The question is at which thickness of a film with (110) faces the surface energy of InN (zinc blende) reaches 1.438 J/m², within 0.005 J/m². Calculations with PET-OMAD-S in UPET 0.3.1 answer it. Calculations can be performed at 3.5, 7, 10.6 and 14.1 Å and at no other setting.

At 10.6 Å, the first run gives 1.453 J/m². The result lies above the target. The direction of change is not yet known. A second run follows at 14.1 Å. It gives 1.454 J/m². The target lies the other way. The run at 7 Å gives 1.441 J/m². The tolerance is met. The search concludes with three runs in total.